Calculations with RPBE, run in Quantum ESPRESSO, are used here to find which of 11 crystals that contain magnesium has a minimum direct gap of 2.1 eV, within a tolerance of 0.1 eV, testing one candidate at a time. Before these calculations, each structure was relaxed with another method, PBEsol. Each candidate comes with a known mean atomic mass, as listed here.

| candidate | structure | mean atomic mass (u) |
|---|---|---|
| NaMgSb | P4/nmm | 56.4 |
| Mg2P2O7 | C2/m | 20.2 |
| Mg3Te2Se | P3m1 | 67.8 |
| Mg2Si | antifluorite | 25.6 |
| Mg3SbP | P3m1 | 45.1 |
| MgZnO2 | R3m | 30.4 |
| MgAlInO4 | R3m | 32.9 |
| Mg3Zn2O5 | I4/mmm | 28.4 |
| Mg2Hg3Te5 | Imm2 | 128.8 |
| NaMgAs | P4/nmm | 40.7 |
| Mg2Zn3O5 | Imm2 | 32.5 |

Among crystals that contain magnesium, a higher mean atomic mass has mostly gone together with a smaller minimum direct gap in earlier results, and the search makes use of this. The calculation for Mg2P2O7, the first candidate, gives 6.1 eV. This is too high, so the next candidate should have a higher mean atomic mass: Mg2Hg3Te5, with 128.8 u. It gives 0.5 eV. Since the value falls short, the search moves to NaMgSb, whose mean atomic mass of 56.4 u is lower. It gives 1.2 eV. To bring the value up toward the target, we take NaMgAs, with a lower mean atomic mass of 40.7 u. Its result is 1.2 eV. This is too low, so the next candidate should have a lower mean atomic mass: Mg2Si, with 25.6 u. It gives 2.0 eV. This result is within the tolerance, and so this crystal is the answer to the search.